Here the aim is to adjust the thickness of a film with (11-20) faces until the minimum direct gap of GaInF6 (R-3) comes within 0.030 eV of 3.446 eV. Each run is a calculation with GAM in VASP 6.6.1. These calculations start from crystal structures that had been relaxed with r2SCAN. In the present case, a calculation can be run at 5.2, 7.8, 10.3 and 12.9 Å only.

A first calculation is made at 10.3 Å. The result is 3.548 eV. Because the value is too high and one run gives no sense of direction, we make a second run, at 12.9 Å. This gives 3.447 eV. This lies within the tolerance, and we stop the search at this point.